**Dependence of the lattice thermal conductivity at 300 K of TiCoSb (half-Heusler) on biaxial strain in the (001) plane**

Calculations with PBEsol in VASP 6.6.1 were used to establish at which biaxial strain in the (001) plane the lattice thermal conductivity at 300 K of TiCoSb (half-Heusler) comes to 22.08 W/(m K), with a tolerance of 0.40 W/(m K). The runs are restricted to the settings -1.2, 0, +1.2 and +2.4 %.

The first run, at -1.2 %, gave 26.60 W/(m K). A value that was too high was obtained with the first run, which used an extreme setting. Settings on one side only are left to be tried. 0 % was run next and yielded 24.55 W/(m K). Joining the last two results by a straight line puts the target at roughly +1.4 %. At +1.2 %, the nearest available setting, the result was 21.98 W/(m K). This lies within the tolerance, and the search was completed.